Problem: from 13 films with (010) faces, find a crystal with a maximum atomic spin moment of 2.06 μB (tolerance 0.09 μB). The maximum atomic spin moment is computed with PBE in SIESTA for one candidate at a time.

Earlier calculations have already determined the density of states near the Fermi level of each candidate. These values are listed here.

```json
[
  {"candidate": "FeCoB(010)", "crystal structure": "Ima2", "film": "5.0 Å", "DOS within 0.2 eV of the Fermi level (states/eV per atom)": 0.837},
  {"candidate": "FeNi(010)", "crystal structure": "Cmmm", "film": "10.8 Å", "DOS within 0.2 eV of the Fermi level (states/eV per atom)": 0.785},
  {"candidate": "VFeB2(010)", "crystal structure": "Amm2", "film": "9.0 Å", "DOS within 0.2 eV of the Fermi level (states/eV per atom)": 0.623},
  {"candidate": "TiAl2CoPt2(010)", "crystal structure": "Amm2", "film": "5.8 Å", "DOS within 0.2 eV of the Fermi level (states/eV per atom)": 0.765},
  {"candidate": "TiTaO4(010)", "crystal structure": "Cmmm", "film": "13.6 Å", "DOS within 0.2 eV of the Fermi level (states/eV per atom)": 0.406},
  {"candidate": "Fe5Ni(010)", "crystal structure": "Cmmm", "film": "12.1 Å", "DOS within 0.2 eV of the Fermi level (states/eV per atom)": 0.948},
  {"candidate": "Fe3CoNiPt(010)", "crystal structure": "Amm2", "film": "3.7 Å", "DOS within 0.2 eV of the Fermi level (states/eV per atom)": 1.221},
  {"candidate": "Fe2NiPt(010)", "crystal structure": "C2/m", "film": "8.0 Å", "DOS within 0.2 eV of the Fermi level (states/eV per atom)": 0.952},
  {"candidate": "FeNiB2(010)", "crystal structure": "Amm2", "film": "5.8 Å", "DOS within 0.2 eV of the Fermi level (states/eV per atom)": 0.625},
  {"candidate": "CoNi2Ge3(010)", "crystal structure": "–", "film": "10 Å, Co at the surface", "DOS within 0.2 eV of the Fermi level (states/eV per atom)": 0.577},
  {"candidate": "CoNi2Pd(010)", "crystal structure": "C2/m", "film": "7.8 Å", "DOS within 0.2 eV of the Fermi level (states/eV per atom)": 1.387},
  {"candidate": "TaVO4(010)", "crystal structure": "Cmmm", "film": "6.7 Å", "DOS within 0.2 eV of the Fermi level (states/eV per atom)": 0.500},
  {"candidate": "FeCoB2(010)", "crystal structure": "Amm2", "film": "7.2 Å", "DOS within 0.2 eV of the Fermi level (states/eV per atom)": 0.906}
]
```

For films with (010) faces, earlier results indicate that a higher density of states near the Fermi level mostly goes with a larger maximum atomic spin moment. The search uses this relation.

The search begins with CoNi2Ge3(010), and the result is 0.77 μB. Since the value falls short of the target, we turn to a crystal with a higher density of states near the Fermi level, Fe2NiPt(010) (0.952 states/eV per atom). Its result is 3.18 μB. A linear estimate places the target near a density of states near the Fermi level of 0.778 states/eV per atom. The next candidate is FeNi(010) (0.785 states/eV per atom), the closest of those remaining, with a result of 3.05 μB. The value is too high. Moving to a lower density of states near the Fermi level, we calculate VFeB2(010), whose density of states near the Fermi level is 0.623 states/eV per atom, and obtain 2.05 μB. This matches the target of 2.06 μB within the tolerance. The crystal sought has been found.